Searching among crystals that contain zinc for a prescribed minimum direct gap

Among 12 crystals that contain zinc, we look for one whose minimum direct gap comes to 3.01 eV within 0.10 eV, calculating the minimum direct gap with r2SCAN in the unnamed code for one candidate after another. Earlier calculations provide the formation energy for every candidate, as collected below.

```
candidate    structure  formation energy (eV/atom)
ZnHgSe2         Pmn2_1                      -0.536
Zn2SiO4          I-42d                      -2.246
Mg2ZnO3          P-6m2                      -2.466
MgZn5Se6          Pmm2                      -0.943
Zn2Cd2Te3Se       P3m1                      -0.569
Zn2GeO3           P3m1                      -1.243
NaZn2AlTe4       I-42m                      -0.650
Zn6TeSe3S2          P2                      -0.645
ZnHg2Pb3Te6       P3m1                      -0.279
MgZn5S6             Cm                      -1.100
ZnAlInO4           R3m                      -2.290
BaZnSO            Cmcm                      -2.062
```

Earlier results for crystals that contain zinc show that those with a higher formation energy mostly have a smaller minimum direct gap. This guides the choice among the candidates.

Taking ZnHgSe2 as the first candidate, we obtain a minimum direct gap of 0.34 eV. The value is below the target, and the next candidate is therefore ZnAlInO4, whose formation energy of -2.290 eV/atom is lower. Its result is 2.42 eV. To raise the result, a crystal with a lower formation energy is chosen, namely Mg2ZnO3 at -2.466 eV/atom, and it yields 2.99 eV. This is the crystal that was sought, and the search ends here.